We look for the biaxial strain in the (001) plane that brings the strain normal to the plane of Nb3Al5 (Pmmm) to 0.71 % within 0.10 %, using PBEsol in VASP 6.6.1. Runs are possible at -1.5, -0.75, +0.75 and +1.5 %, and at no other setting.

We begin with −1.5 %. The result is 1.31 %.

We know that a crystal that is stretched in a plane usually gets thinner across it. With the current value too high, this points to −0.75 %, which yields 0.67 %.

The result meets the target 0.71 % within the tolerance, and we stop here after two runs.

Interpolation between the runs puts exactly 0.71 % at about −0.797 %.